Out of 13 crystals that contain oxygen, one is sought whose electronic permittivity equals 4.41 within 0.10. The electronic permittivity is computed candidate by candidate with r2SCAN+D3(BJ) in the unnamed plane-wave code.

The starting point is the band gap of each candidate, taken from earlier calculations. The table lists them.

| candidate | band gap (eV) |
|---|---|
| LaScO3 (P-6m2) | 1.955 |
| CaMgSn2O6 (R3) | 3.529 |
| CaO (rock salt) | 4.196 |
| Ba2YSbO6 (Fm-3m) | 4.864 |
| GaCuO2 (P6_3/mmc) | 1.363 |
| HfGeO4 (P6_3mc) | 5.199 |
| Al2GaAg3O6 (C2/m) | 1.679 |
| CdTiO3 (R3c) | 3.054 |
| HfCdO3 (R-3) | 3.626 |
| SnO2 (rutile) | 1.844 |
| KLiTa2O6 (Fm-3m) | 2.752 |
| LaAlO3 (R-3c) | 4.374 |
| Na2C2SN2O (Pm) | 4.366 |

Earlier results for crystals that contain oxygen show that the band gap and the electronic permittivity mostly move in opposite directions. This trend guides the choice of candidates. The first candidate is HfGeO4. Its electronic permittivity comes out as 2.21. The target lies above this value. The next crystal should have a smaller band gap, and KLiTa2O6, at 2.752 eV, is chosen. Its result is 4.79. A linear estimate based on the two most recent results suggests a band gap of about 3.112 eV. The nearest remaining crystal is CdTiO3, whose band gap is 3.054 eV. It gives 5.75. The rule of thumb fails for CdTiO3, whose result lies further from the target. Other factors besides the band gap must play a role. The search proceeds. Since the result is too high, a candidate with a larger band gap is chosen. Ba2YSbO6 has a band gap of 4.864 eV and gives 3.95. A linear estimate from the last two results places the target near a band gap of 4.401 eV. The closest remaining candidate is LaAlO3, at 4.374 eV. Its result is 4.40. With this result the sought crystal is found. The search is complete.